Matching a wanted maximum zone-centre phonon frequency without LO shift across crystals of space group R3m

Which of 10 crystals of space group R3m has a maximum zone-centre phonon frequency without LO shift of 1247.35 cm⁻¹, within 20.00 cm⁻¹? We calculate the maximum zone-centre phonon frequency without LO shift for one candidate at a time, with GFN1-xTB in tblite. We already know the mean nearest-neighbour distance of every candidate from earlier calculations. Here they are.

```
candidate,mean nearest-neighbour distance (Å)
Al5SbAsP3,2.40
InB3P4,2.03
B4SbAs2P,2.03
Ga7As2P5,2.45
Ge5Sn2C,2.35
Al5As4P,2.40
GaIn6P7,2.54
BN,1.45
Ga2In3P5,2.49
AlIn2As2P5,2.37
```

For crystals of space group R3m, earlier results link the two properties: when the mean nearest-neighbour distance is larger, the maximum zone-centre phonon frequency without LO shift is mostly lower. We choose candidates with this in mind.

1. Ge5Sn2C goes first. It gives 591.84 cm⁻¹.
2. Too low. BN has a smaller mean nearest-neighbour distance, 1.45 Å. Its result is 1254.85 cm⁻¹.

This is the crystal we are looking for, so the search ends.